For GaAlN2 (P4/mmm) I wanted the thickness of a film with (110) faces at which the band gap reaches 0.589 eV, within 0.004 eV. I searched for it with LDA calculations in SIESTA. The geometries were relaxed with PBEsol in a separate step before I ran these calculations. Runs can be done at 6.2, 10.3, 14.5 and 18.6 Å and at no other setting.

I started at 6.2 Å, which gave 0.293 eV. My first run used a setting at one end of the available range, and its value was already too low. That left only the settings on one side, so I ran 10.3 Å next, which gave 0.519 eV. That moved toward the target without reaching it. I continued to 14.5 Å and got 0.577 eV. Closer, but not yet there. Going further, to 18.6 Å, gave 0.588 eV. Since this lies within the tolerance, no further runs were needed. The search took four runs in total.